Crystals that contain molybdenum: picking a crystal with the desired formation energy

The question is which of these 13 crystals that contain molybdenum has a formation energy of -0.9580 eV/atom, within 0.0400 eV/atom. The formation energy is calculated with PET-MAD-S 1.6 in UPET, one candidate at a time.

The table lists the volume per atom for each candidate, as obtained in earlier calculations.

<table>
<tr><th>candidate</th><th>volume per atom (Å³)</th></tr>
<tr><td>NbMo3 (R-3m)</td><td>16.2</td></tr>
<tr><td>HfNbMo2N4 (P2/m)</td><td>10.7</td></tr>
<tr><td>NbMo4 (Fmmm)</td><td>16.2</td></tr>
<tr><td>TiAl2Mo (P3m1)</td><td>16.0</td></tr>
<tr><td>Ru2Mo (cubic Laves)</td><td>14.8</td></tr>
<tr><td>NbMo2Si6 (C2/m)</td><td>13.7</td></tr>
<tr><td>La2VMoN4 (P-6m2)</td><td>12.5</td></tr>
<tr><td>TiMo3N4 (P-6m2)</td><td>9.9</td></tr>
<tr><td>MoGe (P2_13)</td><td>15.4</td></tr>
<tr><td>NbMoAs2 (P2_1/m)</td><td>17.2</td></tr>
<tr><td>Pt2Mo (Immm)</td><td>15.1</td></tr>
<tr><td>HfMo3N4 (P2/m)</td><td>10.5</td></tr>
<tr><td>Ru3Mo (P6_3/mmc)</td><td>14.0</td></tr>
</table>

Earlier results for crystals that contain molybdenum show that those with a larger volume per atom mostly have a higher formation energy. That guides the choice of the next candidate.

1. I started with NbMo3 and got a formation energy of -0.0429 eV/atom.
2. Too high. The next candidate is HfNbMo2N4, whose volume per atom is smaller at 10.7 Å³, and it gives -0.9639 eV/atom.

The calculation for HfNbMo2N4 gives -0.9639 eV/atom, which meets the target of -0.9580 eV/atom after two runs.